This search looks for the pressure that brings the volume per atom of Zr3Hf2O10 (R-3m) to 10.81 Å³, with a tolerance of 0.02 Å³, using SevenNet-0 calculations run in SevenNet 0.13.0. Only the settings 0, 2, 4, 6 and 8 GPa were available for the runs.

The first run, at 0 GPa, gives 11.18 Å³. With the value too high, the choice of the next setting follows from the fact that pressure lowers the volume per atom. Accordingly, 4 GPa is tried next, and it yields 10.99 Å³. Based on a linear estimate through the last two runs, the target should lie at about 7.8 GPa. At 8 GPa, the nearest available setting, the result is 10.82 Å³. This is within the tolerance of the target, so the search ends here.

The runs are gathered below in the order they were performed.

| pressure (GPa) | volume per atom (Å³) |
|---|---|
| 0 | 11.18 |
| 4 | 10.99 |
| 8 | 10.82 |